Which of 14 silicon-doped crystals that contain oxygen has a maximum gap near the Fermi level of 3.39 eV, within 0.10 eV? The maximum gap near the Fermi level is calculated with PBE in the unnamed code, one candidate at a time.

Before the search, the change in volume per atom of each candidate is known from previous calculations, as listed below.

\begin{tabular}{lrrr}
\hline
candidate & crystal structure & defect & change in volume (\%) \\
\hline
Mg2As2O7 & C2/m & Si-doped, cell of 33 atoms & -1.069 \\
AlGa3O6 & Cm & Si-doped, cell of 30 atoms & 0.681 \\
AlGa2InO6 & Cm & Si-doped, cell of 30 atoms & 0.528 \\
ScGaIn2O6 & R3 & Si-doped, cell of 40 atoms & -0.327 \\
CsPH2O4 & P2\_1/m & Si-doped, cell of 32 atoms & 4.967 \\
Li2GeO3 & Cmc2\_1 & Si-doped, cell of 36 atoms & -1.353 \\
MgAl2O4 & Imma & Si-doped, cell of 28 atoms & 0.962 \\
Ti4SN4O & Cm & Si-doped, cell of 30 atoms & -9.039 \\
In2O3 & R-3c & Si-doped, cell of 30 atoms & -2.616 \\
LaYAl2O6 & Imm2 & Si-doped, cell of 40 atoms & -0.892 \\
Be2Al3GaO8 & Pm & Si-doped, cell of 42 atoms & -0.087 \\
AlInO3 & R3c & Si-doped, cell of 40 atoms & -0.192 \\
Al5HO8 & P6\_3mc & Si-doped, cell of 28 atoms & 2.519 \\
K2Al2Sb2O7 & P-3m1 & Si-doped, cell of 26 atoms & -1.563 \\
\hline
\end{tabular}

Earlier results hold a useful trend for silicon-doped crystals that contain oxygen. Their maximum gaps near the Fermi level mostly rise with their changes in volume per atom, so a larger change in volume per atom points to a larger maximum gap near the Fermi level, and this guides the choice. Starting with Si-doped LaYAl2O6, the maximum gap near the Fermi level comes out as 4.12 eV. Above the target: the next choice is Si-doped In2O3, with a smaller change in volume per atom of -2.616 %, giving 0.81 eV. Linear estimate for the change in volume per atom: about -1.272 %. The nearest remaining candidate, Si-doped Li2GeO3 at -1.353 %, gives 3.72 eV. A straight line through the last two results puts the target at a change in volume per atom of about -1.496 %. Of the remaining candidates, Si-doped K2Al2Sb2O7 comes nearest, at -1.563 %, and gives 1.22 eV. The search ends without a match. From the results so far and the rule that guided the search, the wanted crystal should have a change in volume per atom between -1.563 % and -1.353 %. None of the untried candidates falls in that range. The closest result is that of Si-doped Li2GeO3, with 3.72 eV.